Among 11 crystals with the rock-salt structure, I search for a density of 2.879 g/cm³ within 0.200 g/cm³, using PBE+D3 in CP2K 2026.2 for one candidate after another. The mean atomic mass of each candidate is already known and is listed below.

| candidate | mean atomic mass (u) |
|---|---|
| NaF | 21.0 |
| InTe | 121.2 |
| GaN | 41.9 |
| LaSe | 108.9 |
| NaCl | 29.2 |
| SrS | 59.8 |
| AgBr | 93.9 |
| AgF | 63.4 |
| InAs | 94.9 |
| CdO | 64.2 |
| CaO | 28.0 |

Earlier results for crystals with the rock-salt structure show that those with a higher mean atomic mass mostly have a higher density. I used this to choose among the candidates.

1. The first candidate is GaN, with a density of 7.197 g/cm³.
2. Too high, so next comes CaO with a lower mean atomic mass of 28.0 u, giving 3.369 g/cm³.
3. To bring the value down, I pick NaF, with a lower mean atomic mass (21.0 u), and get 2.753 g/cm³.

So this crystal is the one I was looking for, found after three runs.